**Matching a wanted defect formation energy within point defects in crystals that contain rhodium**

Candidates come from a set of 8 point defects in crystals that contain rhodium, and SevenNet-0 calculations in SevenNet give the defect formation energy of each in turn until one reaches 1.70 eV, within 0.08 eV.

Earlier calculations provide the following values of the maximum shift of a host atom for the candidates.

| candidate | crystal structure | defect | max. shift of a host atom (Å) |
|---|---|---|---|
| RhRu3 | P-6m2 | Rh vacancy, cell of 35 atoms | 0.10 |
| Rh3Si2 | P-3m1 | He interstitial, −1% biaxial strain in the (0001) plane, cell of 31 atoms | 0.06 |
| RhO2 | P4_2/mnm | Rh vacancy, cell of 23 atoms | 0.12 |
| Al4CuRh | I422 | Rh vacancy, cell of 23 atoms | 0.22 |
| CuRh2Se4 | spinel | Cu vacancy, cell of 27 atoms | 0.05 |
| MgZnRh4O8 | F-43m | Mg-on-Rh antisite, cell of 28 atoms | 0.07 |
| Al3NiRh2 | P-3m1 | Rh vacancy, cell of 35 atoms | 0.11 |
| Y2ZnRh | P4/mmm | Y-on-Zn antisite, cell of 32 atoms | 0.16 |

Among point defects in crystals that contain rhodium, a larger maximum shift of a host atom mostly goes with a higher defect formation energy, according to earlier results. The search uses this to choose among the candidates.

1. The search begins with the Rh vacancy in RhO2. Its defect formation energy comes out at 2.36 eV.
2. Since the value is too high, the next choice is the Rh vacancy in RhRu3, with a smaller maximum shift of a host atom of 0.10 Å. The calculation returns 1.75 eV.

This crystal is the one the search looks for, so the search ends here.